### Finding the pressure that gives LiNbO3 (R-3c) a wanted change in volume per atom

Here we search for the pressure that gives LiNbO3 (R-3c) a change in volume per atom of −2.4 %, within 0.2 %, using PET-OMat-S in UPET. The choice is limited to 1.5, 3, 4.5 and 6 GPa, the only settings at which runs can be made.

We start at 4.5 GPa and get −2.9 %. This is below the target, but one point does not give a direction. A second run at 6 GPa gives −3.8 %. A straight line through the last two runs reaches the target at about 3.7 GPa. The nearest available setting is 3 GPa, which gives −2.0 %. Neither 3 GPa nor 4.5 GPa lands within the tolerance, although their results lie on either side of −2.4 %. Of the two, 3 GPa comes closest, with −2.0 %. Linear interpolation suggests the target would be met at about 3.7 GPa.